Which of the sheets that contain oxygen has the wanted ionisation energy

Among 10 sheets that contain oxygen, which one has an ionisation energy of 4.98 eV (within 0.10 eV)? We compute candidates singly with r2SCAN+rVV10 in VASP. All structures were relaxed with r2SCAN+D3(BJ) before these calculations. From earlier calculations we already know the band gap of every candidate. The table collects these values.

| candidate | form | band gap (eV) |
|---|---|---|
| SnO | 4 layers | 0.4 |
| SbPO4 | single layer | 5.0 |
| ZrMo2O8 | single layer | 3.7 |
| AlHO2 | 5 layers | 5.1 |
| Tl2O | 2 layers | 1.1 |
| VClO | 2 layers | 0.2 |
| Ge3Sb2O9 | 2 layers | 3.9 |
| SbAsO4 | single layer | 4.3 |
| ZnCdH4O4 | 2 layers | 2.7 |
| Bi2S2O | single layer | 1.1 |

Among sheets that contain oxygen, a larger band gap mostly goes with a higher ionisation energy, according to earlier results. This guides our choice of candidates. The first candidate is SbAsO4, and its ionisation energy comes out as 6.98 eV. The value lies above the target, so the next candidate has a smaller band gap: Tl2O at 1.1 eV, giving 4.97 eV. That matches the target 4.98 eV within the tolerance, and the search stops at this crystal after two runs.